The task is to find which of 9 crystals that contain sodium has a shear modulus of 5.33 GPa, within 1.00 GPa. For this, the shear modulus of one candidate after another is calculated with MACE-MPA-0, using MACE 0.3.16. Earlier calculations have provided the volume per atom of all candidates. They are collected in the following table.

| candidate | structure | volume per atom (Å³) |
|---|---|---|
| NaLi3Cu4O4 | Imm2 | 13.1 |
| Na2MgSeS | I2_12_12_1 | 27.2 |
| NaLaPb2O6 | P4/mmm | 15.3 |
| Na6SbAsO8 | P23 | 15.1 |
| NaAuBrCl | R3m | 30.6 |
| Na2MgSiO4 | C222_1 | 13.4 |
| Na3CuCl4 | P-43m | 27.8 |
| NaAg7O4 | R-3m | 19.1 |
| Na3LiI4 | P-43m | 42.8 |

From earlier results it is known that, for crystals that contain sodium, the shear modulus is mostly lower when the volume per atom is larger. This rule, which is limited to crystals that contain sodium, is followed here.

First, NaLaPb2O6 is calculated, and a value of 49.93 GPa is found. The value is too high. The next candidate is therefore Na3LiI4, whose volume per atom of 42.8 Å³ is larger, and 2.56 GPa is found for it. The value is too low. The next candidate is therefore NaAuBrCl, whose volume per atom of 30.6 Å³ is smaller, and 3.84 GPa is found for it. The result lies below the target. For this reason Na3CuCl4 is taken next, as its volume per atom is smaller (27.8 Å³). A value of 4.68 GPa is obtained. This crystal is therefore the one that was looked for, and the search is complete.